Which strain along [111] under uniaxial stress gives Ge (diamond) a density of 5.270 g/cm³, to within 0.006 g/cm³? This is determined by calculations with Tersoff in LAMMPS. No settings other than -1.6, -0.8, 0, +0.8 and +1.6 % can be run.

Run 1, at 0 %: 5.330 g/cm³.

Because stretching a crystal usually lowers its density, a value that is too high calls for a move toward +1.6 %. That run gives 5.272 g/cm³. This matches the target within tolerance. Two runs in total.